To find a crystal with a minimum direct gap of 5.87 eV, within 0.10 eV, among 13 crystals that contain magnesium, we calculate the minimum direct gap of the candidates one by one, with r2SCAN+D3(BJ) in GPAW 26.7.0.

The table below gives the volume per atom of the candidates, as found in earlier calculations.

```
candidate	volume per atom (Å³)
MgTiS3 (P4mm)	24.431
MgHfO3 (P4mm)	13.588
MgO (rock salt)	9.204
Mg2SeS (P3m1)	24.078
MgSe (wurtzite)	25.905
Mg2BrCl3 (P3m1)	22.973
MgSe (NiAs type)	20.166
MgCdB4H16 (Cmm2)	8.695
MgSe2 (Pa-3)	22.122
MgSn3O4 (I4mm)	16.733
Mg2AsBr (R3m)	28.041
MgSnO2 (P4mm)	17.252
MgO (wurtzite)	11.680
```

Among crystals that contain magnesium, a larger volume per atom has mostly gone with a smaller minimum direct gap in earlier results. We use this to decide which candidate to try.

We start with MgTiS3, which gives 1.74 eV. We are below the target, so we move to a smaller volume per atom and take MgO (rock salt) (9.204 Å³). The result is 5.82 eV. This is the crystal we were looking for, and the search ends here.